We want the share of Ga replaced by Al at which the lattice parameter c of Ga2TeS2 (I4_1md) comes to 10.0823 Å, give or take 0.0030 Å, and we are finding it with PBEsol in SIESTA. Only 0, 25, 50, 75 and 100 % are open to us as settings for the runs.

At 25 %, the starting point, the result is 10.1108 Å. Too high so far. To see which way the value moves, we ran a second point at 50 % and got 10.0993 Å. That step went the right way but not far enough, so we moved on to 100 %. It gives 10.0665 Å. A straight line through the last two runs reaches the target at about 76 %. The nearest setting we can use is 75 %, which gives 10.0803 Å. This meets the target of 10.0823 Å within the tolerance, and the search is finished.

All runs from this round are collected below, oldest first.

\begin{tabular}{lr}
\hline
share replaced (\%) & c (Å) \\
\hline
25 & 10.1108 \\
50 & 10.0993 \\
100 & 10.0665 \\
75 & 10.0803 \\
\hline
\end{tabular}